Search for a target formation energy among crystals that contain chromium

The aim was to find which of 10 crystals that contain chromium has a formation energy of −0.208 eV/atom, within 0.040 eV/atom. Candidates were calculated one after another using LDA in Quantum ESPRESSO.

Previous calculations give the mean nearest-neighbour distance of all candidates. They are summarised in the table that follows.

| candidate | mean nearest-neighbour distance (Å) |
|---|---|
| ScMn2CrN (P4/mmm) | 2.0463 |
| TaCrWC (P-6m2) | 2.2558 |
| Cr3Sn (Pm-3n) | 2.4151 |
| TiCrCN (P4/mmm) | 2.0276 |
| CrWB2 (Amm2) | 2.0078 |
| CrPdSeO (Cm) | 2.0612 |
| Ti3Cr3S (Cm) | 2.2747 |
| Cr2Cu6BrClO8 (P4mm) | 1.8946 |
| Cr3Ge (Pm-3n) | 2.3113 |
| Cr3Si (Pm-3n) | 2.2806 |

Earlier results for crystals that contain chromium show that those with a larger mean nearest-neighbour distance mostly have a higher formation energy. This trend guides the choice of candidates.

1. The first candidate was Cr2Cu6BrClO8, with a formation energy of −1.147 eV/atom.
2. The last result fell short of the target. We therefore moved to a larger mean nearest-neighbour distance and calculated Ti3Cr3S (2.2747 Å), obtaining −0.215 eV/atom.

It is therefore the crystal that was looked for. The search required two runs.